This section describes a search: at which pressure does the mean nearest-neighbour distance of InAs (wurtzite) come to 2.670 Å, within 0.002 Å? The calculations were done with PBE, using GPAW. The choice is limited to 0, 1, 2 and 3 GPa. Runs at other settings are not possible.

A first run at 3 GPa yields 2.624 Å.

The result so far is too low, and pressure usually brings the atoms closer together. On that basis the search continues with 1 GPa, which returns 2.654 Å.

Drawing a straight line through the last two results, we expect the target at about -0.1 GPa. The nearest setting we can use is 0 GPa, and it gives 2.671 Å.

The result lies within the tolerance, which completes the search after three runs.